Which of 15 films that contain thorium has a surface energy of 0.73 J/m², to within 0.05 J/m²? The surface energy is calculated for one candidate at a time, with PET-OMat-S in UPET.

The table below lists the mean nearest-neighbour distance of every candidate, taken from earlier calculations.

```
candidate      crystal structure    film  mean nearest-neighbour distance (Å)
Th3Na(111)            Cu3Au type  11.4 Å                               3.4468
ThAu2Si2(100)             I4/mmm   6.5 Å                               2.6111
ThOs2Si2(100)             I4/mmm   8.4 Å                               2.5175
Th3Ge2(101)               P4/mbm   7.3 Å                               2.9247
ThPd2Si2(100)             I4/mmm   4.2 Å                               2.5381
ThNi(100)                   Pnma   6.9 Å                               2.7213
ThAg2(10-11)              P6/mmm  10.3 Å                               2.9329
ThGaRh(10-10)              P-62m  12.3 Å                               2.7519
ThSiO4(110)             I4_1/amd   7.6 Å                               1.7697
ThN(001)               rock salt   7.7 Å                               2.5308
ThWB4(010)                  Cmmm   4.8 Å                               2.0470
ThInNi(10-10)              P-62m  18.8 Å                               2.8212
ThCd2(10-11)              P6/mmm   8.0 Å                               3.0621
ThPd(001)                   Pnma   8.7 Å                               2.8785
ThSbTe(100)               P4/nmm   6.6 Å                               3.1666
```

In earlier results for films that contain thorium, crystals with a larger mean nearest-neighbour distance have usually had a lower surface energy. The search makes use of this trend.

1. First, ThOs2Si2(100) is calculated, giving a surface energy of 2.09 J/m².
2. Too high. A larger mean nearest-neighbour distance should help, so Th3Na(111) is next, with a mean nearest-neighbour distance of 3.4468 Å. It gives 0.76 J/m².

As this falls within the tolerance, the search ends with this crystal, after two runs in total.